The aim was to identify the biaxial strain in the (001) plane at which Si5GeN8 (Pm) has a volume per atom of 10.596 Å³, within 0.030 Å³. To this end, PBE calculations were carried out with VASP. The search is limited to the values -3.6, -2.4, -1.2 and 0 %, at which calculations can be performed.

The first calculation, performed at 0 %, yielded 10.944 Å³.

The value obtained so far was too high. Since stretching a crystal usually gives it more volume, the search moved to −2.4 %, which gave 10.602 Å³.

The target of 10.596 Å³ is thus met within the tolerance, and the search was concluded after two runs.